**Search for a given longitudinal speed of sound among crystals of three elements**

The question was which of 15 crystals of three elements had a longitudinal speed of sound of 7.8 km/s, within 0.2 km/s. The longitudinal speed of sound was calculated for one candidate at a time with PBEsol in Quantum ESPRESSO. Earlier calculations had given the volume per atom for each candidate, listed in the table below.

```
candidate,structure,volume per atom (Å³)
Pb2ClF3,R3m,20.49
ZnHg3S4,P-43m,23.72
Al4Sb3As,P-43m,27.48
BaMoO4,I4_1/a,16.47
ScInO3,R3c,12.10
Sr3CaTe4,Pm-3m,34.92
Na4ClF3,Pm-3m,15.54
NaLi3H4,Pm-3m,9.61
SrHfSe3,cubic perovskite,27.41
VW2N3,R32,9.53
Al3InSb4,P-43m,30.39
Ca4SO3,Pm-3m,16.12
CaLiP,P-62m,18.82
VWN2,P-6m2,9.26
Sr2TeS,P4/mmm,31.63
```

The search was guided by a trend seen earlier for crystals of three elements: where the volume per atom was larger, the longitudinal speed of sound was mostly lower.

The first candidate was Pb2ClF3, whose longitudinal speed of sound came out as 3.1 km/s.

A candidate with a smaller volume per atom was needed because the result was too low. VWN2, with 9.26 Å³, gave 7.7 km/s.

As this crystal met the target of 7.8 km/s, it was taken as the result of the search.